Setting the volume per atom of Si6GeSn (R3m) by varying the biaxial strain in the (0001) plane

The volume per atom of Si6GeSn (R3m) depends on the biaxial strain in the (0001) plane. Runs with PBEsol in GPAW 26.7.0 are used to find where it comes to 22.368 Å³, within 0.060 Å³. Runs can only be done at 0, +1.2, +2.4 and +3.6 %. Nothing in between is available.

Starting at 0 %, the calculation returns 21.959 Å³.

The value so far is too low. Since stretching a crystal usually gives it more volume, the next run moves to +1.2 %, which gives 22.358 Å³. That is close enough to the target of 22.368 Å³, so the search stops here after two runs.